Calculations with PBEsol in Quantum ESPRESSO determine at which biaxial strain in the (111) plane the band gap of Be4TeO7 (F-43m) reaches 1.424 eV within 0.007 eV. Calculations are available only at -1.5, -1, -0.5 and 0 %.

Starting at -1 %, the result is 1.473 eV.

The result is above the target. To find the direction, a second run is made at -0.5 %, which gives 1.425 eV. The target of 1.424 eV is thus met within tolerance, after two runs.